**Picking one of the crystals that contain tin by its Debye temperature**

We look for a Debye temperature of 136 K, within 8 K, among 9 crystals that contain tin. The Debye temperature is calculated with MACE-MPA-0 in MACE, one candidate at a time. The table below gives the known mean atomic mass of each candidate.

```
candidate            mean atomic mass (u)
NaLaSn2O6 (P4/mmm)                     50
Al2Ga2SnO8 (C2/m)                      34
LiSn2BiO6 (P4/mmm)                     55
Co2Cu3AgSn2 (Amm2)                     82
Nb3SnPb2O9 (P4/mmm)                    64
Zr2GeSnO8 (I-42m)                      42
CdSiGeSnO7 (P1)                        40
AgAu3Sn4 (Pmma)                       147
SrTi2SnO6 (Amm2)                       40
```

To choose, we use what earlier results show for crystals that contain tin. Those with a higher mean atomic mass mostly have a lower Debye temperature. First candidate: Zr2GeSnO8. Its Debye temperature is 491 K. This is too high, so we go to a crystal with a higher mean atomic mass. That is AgAu3Sn4, with 147 u. Its result is 133 K. That is close enough to 136 K. This crystal is the one we wanted.